In this example, the biaxial strain in the (001) plane is sought at which the maximum zone-centre phonon frequency without LO shift of RuAs2 (Pnnm) reaches 290 cm⁻¹, within 1 cm⁻¹. The question is answered by calculations with PBEsol in GPAW 26.7.0. It should be kept in mind that runs are possible at 0, +0.8, +1.6 and +2.4 % and at no other settings.

The search is started at 0 %, where 305 cm⁻¹ is obtained. The search was started at an extreme setting, and the result came out too high. Only one direction is left open. With +1.6 %, the next run yields 290 cm⁻¹. At +1.6 %, 290 cm⁻¹ is obtained, which is close enough to 290 cm⁻¹. In total, two runs were needed.